# Searching crystals that contain tantalum for a given minimum direct gap

Here the goal is a minimum direct gap of 3.7 eV, to within 0.1 eV, among 14 crystals that contain tantalum. I did the calculations one by one with r2SCAN in VASP 6.6.1. The structures were relaxed beforehand with LDA, not with the method used for these values.

These are the candidates and their mean atomic mass, which I already had.

```
candidate   structure  mean atomic mass (u)
Ta2O5            Cmmm                    63
Li7TaO6            R3                    23
TaPb2BiO6        I4/m                    90
Ca2TaSbO6        I4/m                    48
Ta2O5          I4/mmm                    63
TaAlO4          P-4m2                    45
Ca2TaAlO6        I4/m                    38
LiTaO3           R-3c                    47
Li2TaSbO6          R3                    41
Ba2ScTaO6      P4/mmm                    60
TaNbO5             Pm                    51
Na3TaSb2O9      P-3m1                    42
TaAlO4          I-4m2                    45
YTaO4           P-4m2                    56
```

Earlier results for crystals that contain tantalum suggest that the minimum direct gap is mostly smaller when the mean atomic mass is higher. That guided my choice.

1. The first candidate is YTaO4, and its minimum direct gap comes out as 3.3 eV.
2. That is too low. The next candidate has a lower mean atomic mass. It is TaNbO5, at 51 u, and it gives 3.3 eV.
3. The value is too low, so TaAlO4 (P-4m2) is tried next for its lower mean atomic mass of 45 u. It gives 3.6 eV.

This is the one, and the search ends here.